Our goal is a crystal with a formation energy of -0.17 eV/atom, allowing 0.03 eV/atom either way. There are 9 crystals that contain tantalum to choose from, and each calculation, done with PET-OMat-S in UPET, covers one of them. Here is the mean nearest-neighbour distance of each candidate, taken from earlier calculations.

| candidate | structure | mean nearest-neighbour distance (Å) |
|---|---|---|
| TaSi2 | P6_422 | 2.59 |
| Ta3P2C | R32 | 2.43 |
| TiTaVC2 | R3m | 2.12 |
| TaCo4Ni2Mo | Amm2 | 2.49 |
| Zr3Ta3Sb2 | Pmm2 | 2.79 |
| Ta2VCN2 | Amm2 | 2.02 |
| Ta2MoC3 | I4/mmm | 2.19 |
| Ta4Nb4P7C | Imm2 | 2.46 |
| TaW6Mo | R-3m | 2.74 |

Among crystals that contain tantalum, a larger mean nearest-neighbour distance has mostly gone with a higher formation energy in earlier results, which tells us where to look.

Starting with TaSi2, we get -0.47 eV/atom. This is too low, so a crystal with a larger mean nearest-neighbour distance is chosen next: Zr3Ta3Sb2, with a mean nearest-neighbour distance of 2.79 Å. It gives -0.20 eV/atom. So this crystal is the one we were looking for.